**Ni2WMo (Pmm2) and biaxial strain in the (100) plane: a step-by-step search for a wanted density**

Suppose we want the density of Ni2WMo (Pmm2) to be 12.854 g/cm³, within 0.020 g/cm³. At which biaxial strain in the (100) plane does this happen? We find out through calculations with PBEsol, run in VASP 6.6.1. Only -0.8, 0, +0.8 and +1.6 % are available as settings for the runs, and any answer must be chosen from among them.

A first run at +1.6 % gives us 12.601 g/cm³. Because the current value is too low, we need to push it the other way. Here a basic physical fact helps: stretching a crystal usually lowers its density. Following it, we choose 0 % and obtain 12.861 g/cm³. That result is close enough to the target, 12.854 g/cm³, and the search ends after two runs. By interpolating between our results, we find that exactly 12.854 g/cm³ corresponds to about +0.043 %.